Here we have 10 films that contain zirconium, and we look for one with a minimum direct gap of 2.546 eV, within 0.100 eV. The minimum direct gap is calculated for one candidate at a time with PBE in CP2K.

Earlier calculations give us the mean nearest-neighbour distance of every candidate, listed here:

```
candidate       crystal structure                    film  mean nearest-neighbour distance (Å)
Zr3Se2O4(100)                   –  7 Å, Se at the surface                                2.183
ZrTiO4(001)                  P2/c                  10.2 Å                                1.933
ZrSiO4(100)                 I-4m2                   9.3 Å                                1.827
ZrHfSe2O2(010)                  –  7 Å, Se at the surface                                2.235
ZrHfO4(010)                     –   7 Å, O at the surface                                2.016
ZrHfTi2O8(100)               Imm2                  10.1 Å                                1.921
ZrGeO4(001)                I4_1/a                  10.5 Å                                1.856
Zr3S2O4(100)                    –   8 Å, S at the surface                                2.125
ZrO2(001)                  rutile                   4.8 Å                                2.020
ZrSe2(100)                 Pca2_1                  10.0 Å                                2.600
```

Here is a helpful pattern from earlier results: among films that contain zirconium, the minimum direct gap mostly falls as the mean nearest-neighbour distance rises. So we let the mean nearest-neighbour distance guide our choice.

We start with ZrHfO4(010). Its minimum direct gap comes out as 3.542 eV.

Since the result is too high, the next candidate should have a larger mean nearest-neighbour distance. We take Zr3Se2O4(100) (2.183 Å) and get 0.217 eV.

A linear estimate based on the last two results points to a mean nearest-neighbour distance of about 2.066 Å. We pick ZrO2(001), whose mean nearest-neighbour distance of 2.020 Å is nearest among the remaining crystals, and get 2.540 eV.

This crystal matches the target of 2.546 eV, so we are done after three runs.